## Maximum atomic spin moment among crystals of the Cu3Au type

We seek, among 11 crystals of the Cu3Au type, a crystal whose maximum atomic spin moment is 3.253 μB to within 0.100 μB. Each candidate is calculated in turn using PBEsol in FLEUR MaX-R8.1.

For each candidate, the density of states near the Fermi level from earlier calculations is:

| candidate | DOS within 0.2 eV of the Fermi level (states/eV per atom) |
|---|---|
| Ce3Tl | 3.3 |
| InNi3 | 1.1 |
| Co3Au | 1.0 |
| Ce3Ga | 3.1 |
| Co3Ni | 1.1 |
| ZnNi3 | 1.0 |
| ScNi3 | 1.2 |
| Ce3In | 3.3 |
| FePd3 | 0.8 |
| ZrCo3 | 1.2 |
| MnPt3 | 0.8 |

The choice is guided by a trend seen in earlier results for crystals of the Cu3Au type: a higher density of states near the Fermi level mostly comes with a smaller maximum atomic spin moment. Start with ZnNi3. The result is 0.424 μB. This is too low, so a crystal with a lower density of states near the Fermi level is tried next: FePd3, whose density of states near the Fermi level is 0.8 states/eV per atom. It gives 3.288 μB. The result meets the target of 3.253 μB, so this is the crystal that was looked for.